Which of 10 crystals of two elements has an estimated Vickers hardness of 4.4 GPa, within 0.6 GPa, is examined here with PET-OMat-S+D3(BJ) in UPET, the estimated Vickers hardness being calculated for one candidate at a time. The formation energy of each candidate, known from earlier calculations, is listed in the following table.

| candidate | structure | formation energy (eV/atom) |
|---|---|---|
| GaP | zinc blende | -0.40 |
| Ge3N4 | I-43d | -0.17 |
| GaSb | zinc blende | -0.09 |
| InSb | zinc blende | -0.03 |
| AlN | zinc blende | -1.54 |
| GaAs | zinc blende | -0.29 |
| InAs | zinc blende | -0.17 |
| GaN | zinc blende | -0.62 |
| BP | R-3m | -0.37 |
| AlN | wurtzite | -1.56 |

For crystals of two elements, it is known from earlier results that the estimated Vickers hardness is mostly lower where the formation energy is higher. This relation served as a guide in the search. The first candidate is BP, for which an estimated Vickers hardness of 23.5 GPa is obtained. The value is too high, and InSb, having a higher formation energy of -0.03 eV/atom, is therefore examined. It gives 1.9 GPa. A straight line through the last two results places the target at a formation energy of about -0.07 eV/atom. Of the remaining candidates, GaSb comes nearest (-0.09 eV/atom) and gives 4.6 GPa. This crystal meets the target within the tolerance and is thus the one being looked for.